Target: a volume per atom of 26.89 Å³, within 0.70 Å³, among 12 crystals that contain gallium. Candidates are computed in turn with PET-OMat-S+D3(BJ) in UPET 0.3.1. Known mean atomic mass of the candidates:

| candidate | mean atomic mass (u) |
|---|---|
| AlGaIn2Se3S (P3m1) | 74.4 |
| GaInSe2 (P3m1) | 85.6 |
| Ga5AsP4 (Imm2) | 54.7 |
| Ga4InAs5 (I-4) | 76.8 |
| AlGa3Te2Se2 (Cm) | 81.2 |
| Ga4Te5Se (P1) | 99.6 |
| Ga4SbAs3 (Cmc2_1) | 78.2 |
| Ga3In3Te4Se2 (Cm) | 101.8 |
| ScGaO3 (C2/m) | 32.5 |
| Sr2TaGaO6 (I4/m) | 52.2 |
| AlGa3O6 (Cm) | 33.2 |
| YSc2GaN4 (I-4m2) | 38.1 |

For crystals that contain gallium, earlier results suggest that the volume per atom is mostly larger where the mean atomic mass is higher, so the choice follows the mean atomic mass.

The first candidate, AlGaIn2Se3S, gives 25.87 Å³. The result is too low. Next comes Ga4SbAs3, whose mean atomic mass is higher (78.2 u). It gives 24.34 Å³. Moving away from the target, Ga4SbAs3 shows that mean atomic mass is not the only factor. The search goes on. Since the result falls short of the target, the next candidate is chosen with a higher mean atomic mass. This is GaInSe2, with a mean atomic mass of 85.6 u, and its calculation yields 26.87 Å³. With this result the search has found its crystal, after three runs.